## Search among crystals that contain vanadium for a target volume per atom

Sought is a crystal among 10 crystals that contain vanadium whose volume per atom is 12.741 Å³ (within 0.200 Å³). Candidates are calculated one after the other with HSE06, using the unnamed code. The mean atomic mass is already known for each candidate and is listed below.

```
candidate  structure  mean atomic mass (u)
V5Mo3         P4/mmm                 67.82
KBaV2O6        Fm-3m                 37.43
VMoSi4          C2/m                 43.21
Nb5VNi2        P-4m2                 79.11
V2Sn          I4/mmm                 73.53
VS2           rutile                 38.35
V2Zn5Pt         C222                 77.98
Nb4V2C3        P-3m1                 56.62
V2GaC           R-3m                 45.90
TaVSi2P2        P4mm                 58.34
```

Earlier results for crystals that contain vanadium show that those with a higher mean atomic mass mostly have a larger volume per atom. This was used to guide the choice of candidates. First, V5Mo3 is tried, giving 13.799 Å³. The value lies above the target, and a candidate with a lower mean atomic mass is taken: TaVSi2P2 (58.34 u), which gives 13.942 Å³. With TaVSi2P2, the result moved away from the target instead of toward it. The mean atomic mass is evidently not all that counts, and further candidates are tried. Since the value is too high, a lower mean atomic mass is looked for. V2GaC (45.90 u) is chosen and gives 11.729 Å³. Since the value is too low, a higher mean atomic mass is looked for. Nb4V2C3 (56.62 u) is chosen and gives 12.816 Å³. This crystal is therefore the one that was sought, and the search ends after four runs.